The task is to find the pressure at which Mg2SiGeN4 (Pc) has a density of 4.02 g/cm³, to within 0.01 g/cm³. The calculations use PBEsol in the unnamed plane-wave code. The calculations can be set up for the following settings and no others: 0, 2.5, 5 and 10 GPa.

The first run, at 0 GPa, gives 3.80 g/cm³.

It is known that pressure raises the density. The value so far is too low, so the next run uses 5 GPa, with a result of 3.91 g/cm³.

From the last two runs, a linear estimate gives roughly 10.0 GPa. The nearest setting is 10 GPa, with a result of 4.01 g/cm³.

The target is reached at 10 GPa, with 4.01 g/cm³. This took three runs.

The table below lists all runs described above, in the order in which they were made.

```
pressure (GPa),density (g/cm³)
0,3.80
5,3.91
10,4.01
```